Screening crystals of space group R3m for a specified maximum zone-centre phonon frequency without LO shift

Which of 11 crystals of space group R3m has a maximum zone-centre phonon frequency without LO shift of 237 cm⁻¹, within 20 cm⁻¹? To find out, the maximum zone-centre phonon frequency without LO shift was calculated for one candidate after another with MACE-MPA-0 in MACE 0.3.16.

The mean atomic mass of each candidate is already known and is listed in the table below.

| candidate | mean atomic mass (u) |
|---|---|
| GaInSb2 | 107.02 |
| TlAuP2 | 115.82 |
| Sc3In2N5 | 43.45 |
| CdPb6Te5Se2 | 153.68 |
| Ge2SnC | 69.00 |
| BSbAsP | 59.62 |
| B4Sb2AsN | 46.96 |
| BePbS2 | 70.08 |
| K2RuBr3Cl3 | 58.37 |
| YTlSeS | 101.08 |
| TiSnPb2O6 | 67.70 |

For crystals of space group R3m, earlier results suggest that a higher mean atomic mass usually goes with a lower maximum zone-centre phonon frequency without LO shift. This trend helped to decide which candidate to try next.

For the first candidate, BSbAsP, the maximum zone-centre phonon frequency without LO shift is 392 cm⁻¹.

As this is too high, a crystal with a higher mean atomic mass was needed, and BePbS2, at 70.08 u, gives 427 cm⁻¹.

Contrary to the rule of thumb, BePbS2 is further from the target, so other factors besides the mean atomic mass must play a part. The search continues. Since the result is too high, I moved to YTlSeS, whose mean atomic mass is higher at 101.08 u, and this gives 220 cm⁻¹.

This is within the tolerance, so this crystal is the one that was being looked for.